This search looks for the pressure that gives K2OsBr2Cl4 (Imm2) a lattice parameter c of 6.94 Å. The tolerance is 0.01 Å. Each run uses PBEsol in VASP 6.6.1. The search is limited to 0, 0.5, 1, 1.5 and 2 GPa. Runs cannot be made at any other setting.

A first calculation at 0 GPa gives 6.99 Å. So far the result is too high. Since pressure usually shortens the lattice parameters, the search moves to 0.5 GPa. That run gives 6.93 Å. The target is met. The search ends here, after two runs. Interpolation between the runs puts exactly 6.94 Å at about 0.417 GPa.